The question addressed here is which biaxial strain in the plane normal to [001] yields a pressure of 5.98 GPa for SnS2 (CdI2 type), within 0.01 GPa. It is answered by PBE+D3(BJ) calculations in the unnamed plane-wave code. Runs are possible at -4.92, -4.91, -2.67, +0.57 and +1.06 % only, and no other settings were considered.

The first calculation, at −4.91 %, gives 5.96 GPa. Because stretching a crystal lowers the pressure in it, and the current value is too low, the search was moved to −4.92 %. There, 5.98 GPa was obtained. This result meets the target within the tolerance. The search was accordingly concluded, two runs having been made in all.